At which biaxial strain in the (001) plane does the band gap of Sn4TeSeS2 (Pm) come to 0.692 eV, within 0.020 eV? I tried to answer this with rVV10 calculations in VASP 6.6.1. I could only run the calculations at -2.4, -1.2, 0, +1.2 and +2.4 %, so the answer has to come from those settings.

The first calculation, at 0 %, comes out at 0.537 eV.

Too low, but a single run does not show which way the value moves. A second run at −2.4 % gives 0.249 eV.

The linear estimate from the last two runs is about +1.3 %. The nearest setting I can use is +1.2 %, which gives 0.659 eV.

The last step helped but was not enough. Going on to +2.4 %, I obtained 0.705 eV.

That result lies within the tolerance, so four runs were all it took.

I have gathered all of these runs in the table that follows, listed in the order I ran them.

| strain (%) | band gap (eV) |
|---|---|
| 0 | 0.537 |
| −2.4 | 0.249 |
| 1.2 | 0.659 |
| 2.4 | 0.705 |